Among 11 crystals that contain yttrium, we look for one with a minimum direct gap of 1.58 eV, to within 0.10 eV. Candidates are calculated one after another with PBE in CP2K.

The following table lists the formation energy of each candidate, known from earlier calculations.

```
candidate,formation energy (eV/atom)
Y2AlGaN4 (Pm),-1.09
YScAl2O6 (P2_1/c),-3.07
YAl4GaN6 (Cm),-1.17
LuYAl2O6 (Pmma),-3.25
YAl6GaO12 (P1),-2.82
YAl4N5 (Immm),-1.14
LaYSi2O7 (C2),-3.14
Y2Si3N4O3 (P-42_1m),-2.09
Ba2YNbO6 (Fm-3m),-3.11
Y3GaO6 (R3),-3.04
Na3YZnSe4 (P-43m),-0.96
```

Among crystals that contain yttrium, a higher formation energy has mostly gone with a smaller minimum direct gap in earlier results. The search uses this as a guide.

Y3GaO6 is calculated first and gives 4.11 eV. The last result is too high, so the next candidate has a higher formation energy: Na3YZnSe4, with -0.96 eV/atom. It gives 1.60 eV. The result is within the tolerance, so this is the crystal that was looked for.